Picking a crystal from films with (100) faces that contain sulfur by its electron affinity

Which of these 13 films with (100) faces that contain sulfur has an electron affinity of 4.238 eV, within 0.100 eV? I calculated the electron affinity with HSE06@PBE in GPAW, one candidate at a time. Before these calculations, the structures had been relaxed with PBEsol. The band gap of each candidate is already known from earlier calculations, and I list it in the table below.

```
candidate,crystal structure,film,band gap (eV)
NaHS(100),–,"11 Å, Na at the surface",4.1
Rb2S3(100),Cmc2_1,3.7 Å,2.6
CdSO4(100),Pmn2_1,13.0 Å,4.9
LiGaSeS(100),Pmn2_1,5.8 Å,2.9
HfSnS4(100),P2_1,6.2 Å,2.5
In2SeS(100),Pmn2_1,8.1 Å,1.5
Bi2SO2(100),I4/mmm,7.6 Å,2.4
Si5S2O8(100),–,"10 Å, S at the surface",1.7
Al2In2S5O(100),C2,18.1 Å,1.8
Na2LiH3S3(100),–,"11 Å, Li at the surface",4.2
GaInS2(100),Pmn2_1,7.5 Å,2.1
Zn5Te2S3(100),C2,17.8 Å,2.0
GaInTeS(100),Pmn2_1,8.2 Å,0.9
```

The choice follows a trend seen earlier among films with (100) faces that contain sulfur, where a larger band gap mostly goes with a smaller electron affinity.

The search starts at NaHS(100), whose electron affinity is 1.654 eV. Below the target, so I went to a smaller band gap. GaInTeS(100) (0.9 eV) gives 4.829 eV. A straight line through the last two results puts the target at a band gap of about 1.5 eV. The nearest candidate left is In2SeS(100) (1.5 eV), and it gives 4.251 eV. This crystal fits the target within the tolerance, and I stopped the search after three runs.